So we have 12 crystals of three elements to pick from. Target elastic constant C13: 90.9 GPa, tolerance 2.0 GPa. Calculations are GFN1-xTB in tblite, one crystal at a time.

Earlier calculations gave the volume per atom for every candidate. The table lists them.

```
candidate,structure,volume per atom (Å³)
Si4Ge5Sn,R3m,24.00
B2AsP,P-4m2,12.53
Ga5InAs6,R3,24.15
B4AsP3,I-42m,12.25
CuAgCl2,R3m,23.71
B6PN5,R3,6.88
AlGa3O6,R3,10.33
Al5AsP4,I-4m2,21.48
GaAlAs2,I-42d,22.81
Ag5AuCl6,R3,27.72
Si5SnN8,I-4,10.91
Al6SbP5,P3m1,21.96
```

Earlier results for crystals of three elements show a pattern. Those with a larger volume per atom mostly have a lower elastic constant C13. We use that to pick the next candidate. Let's begin with CuAgCl2. We get 43.0 GPa. That's below the target. We go for a smaller volume per atom: B2AsP, with 12.53 Å³. Result: 89.7 GPa. This crystal fits. The search ends here.